### Screening crystals that contain zinc for a given volume per atom

The task is to find a volume per atom of 15.928 Å³, within 0.700 Å³, among 13 crystals that contain zinc. Candidates are calculated one at a time using rVV10 in the unnamed plane-wave code.

We start from the mean atomic mass of each candidate, already available and shown below.

| candidate | structure | mean atomic mass (u) |
|---|---|---|
| ZnPbSe2 | P-6m2 | 107.63 |
| Zr4Ti4ZnAg3 | I4mm | 78.78 |
| ZnPb2H6 | P2_1/c | 53.98 |
| ZnWO4 | I4_1/a | 52.20 |
| ZnCdC2N4 | R-3m | 32.23 |
| ZnCoS2 | P-4m2 | 47.11 |
| Ti2ZnPd | P4/mmm | 66.88 |
| HfZnGe2O5 | P3m1 | 52.12 |
| ZnSn3O4 | P4mm | 60.69 |
| MnZnCl4 | C2/m | 43.69 |
| ZnPb2Cl6 | I4/mmm | 76.94 |
| TiZnSnTe4 | R3m | 106.05 |
| ZnPbS2 | P3m1 | 84.17 |

Candidates are chosen using a trend seen in earlier results for crystals that contain zinc. Those with a higher mean atomic mass mostly show a larger volume per atom.

1. The calculation for Zr4Ti4ZnAg3, the first candidate, yields a volume per atom of 19.316 Å³.
2. To bring the value down, the next candidate has a lower mean atomic mass. This is Ti2ZnPd at 66.88 u, giving 15.927 Å³.

With this, the crystal that was looked for is found.